**Adjustment of strain along [001] under uniaxial stress to reach a specified uniaxial stress for ZnAl4Pt (I422)**

For ZnAl4Pt (I422), the strain along [001] under uniaxial stress yielding a uniaxial stress of 1.0 GPa to within 0.3 GPa is sought. LDA calculations with VASP 6.6.1 are used for this purpose. The accessible settings were limited to -1.6, -0.8, +0.8 and +1.6 %, and no intermediate values were considered.

At +1.6 %, a value of 2.4 GPa is obtained. The current value was too high. Given that more stretching needs more tensile stress, a run at +0.8 % was carried out, and 1.2 GPa was found. The result falls within the tolerance, and the search was terminated at this point.